Search among crystals of space group Imm2 for a target maximum lasting d-shell moment

To identify a crystal with a maximum lasting d-shell moment of 0.113 μB (tolerance 0.020 μB) among 9 crystals of space group Imm2, candidates were calculated sequentially with PBEsol+DMFT in w2dynamics. Geometry relaxation had been carried out with PBEsol and was not repeated here. The calculations assume a paramagnet at 600 K. Values of maximum instantaneous d-shell moment for each candidate, from earlier calculations, are listed below.

```
candidate	max. instantaneous moment of a d shell (μB)
ZrVMoN3	1.72
ZrWMoN3	1.69
TiTaSiC3	1.50
TiTaVC3	1.75
ZrCrMoN3	2.01
TiTaWC3	1.51
ZrHfTiN3	1.45
MnCoSn2	2.99
ZrTiNbN3	1.60
```

Earlier results show that maximum lasting d-shell moments of crystals of space group Imm2 mostly rise with their maximum instantaneous d-shell moments. The choice of candidates follows this.

Starting with TiTaVC3, the result is 0.195 μB. Too high. Moving to a smaller maximum instantaneous d-shell moment, the next run is ZrWMoN3 (maximum instantaneous d-shell moment 1.69 μB), with a result of 0.157 μB. Since the value is above the target, ZrTiNbN3 is chosen next for its smaller maximum instantaneous d-shell moment of 1.60 μB. It yields 0.108 μB. This is the required crystal. The search is complete after three runs.